Pressure as a means of setting the mean nearest-neighbour distance of TiSiC2 (Cm)

The aim is to determine the pressure for which TiSiC2 (Cm) attains a mean nearest-neighbour distance of 1.9124 Å, within a tolerance of 0.0009 Å. The calculations are carried out in the unnamed plane-wave code with r2SCAN. Calculations are available only at the following settings: 0, 1.5, 3 and 6 GPa.

At 0 GPa, the initial calculation yields 1.9223 Å.
So far the result is too high. It is known that pressure usually brings the atoms closer together. The search therefore moves to 1.5 GPa, which yields 1.9176 Å.
Linear estimation from the two latest results suggests a setting of about 3.2 GPa. The nearest one available, 3 GPa, returns 1.9130 Å.
This value meets the target of 1.9124 Å within the tolerance, which concludes the search.